The question here is at which biaxial strain in the (001) plane the Fermi velocity of ScHf2Nb (Pmm2) reaches 2.812 ×10⁵ m/s, within 0.020 ×10⁵ m/s. I answered it with PBEsol calculations in Elk 10.4.9. Results can be computed for -3, -2, -1 and 0 %, but not for any other setting.

At 0 %, the first run gives 2.916 ×10⁵ m/s. A value above the target at the end of the range leaves only one direction open. The run with -2 % comes next and gives 2.765 ×10⁵ m/s. A straight line through the last two runs reaches the target at about -1.4 %. The nearest available setting is -1 %. It gives 2.860 ×10⁵ m/s. The target of 2.812 ×10⁵ m/s cannot be met with the available settings. It lies between the results of the neighbours -2 % and -1 %. Both results are outside the tolerance. The nearest is -2 %, at 2.765 ×10⁵ m/s. The target would be reached at about -1.5 % on a straight line between them.

The next table summarizes the runs. Each row is one run, in the order it was made.

| strain (%) | mean Fermi velocity (×10⁵ m/s) |
|---|---|
| 0 | 2.916 |
| -2 | 2.765 |
| -1 | 2.860 |